The question is which strain along [001] under uniaxial stress gives ScN (rock salt) a volume per atom of 11.281 Å³, within 0.005 Å³. It is answered by calculations with WC, carried out in Quantum ESPRESSO. Calculations are available only at the following settings: 0, +0.5, +1 and +1.5 %.

The first setting tried is 0 %, and the value there is 11.177 Å³. It is known that stretching a crystal usually gives it more volume. With the current value too low, the next run therefore uses +0.5 % and returns 11.211 Å³. Drawing a straight line through the last two results gives about +1.53 % for the target. The run is made at +1.5 %, the nearest available setting, and yields 11.280 Å³. As this falls within the tolerance, the search is complete.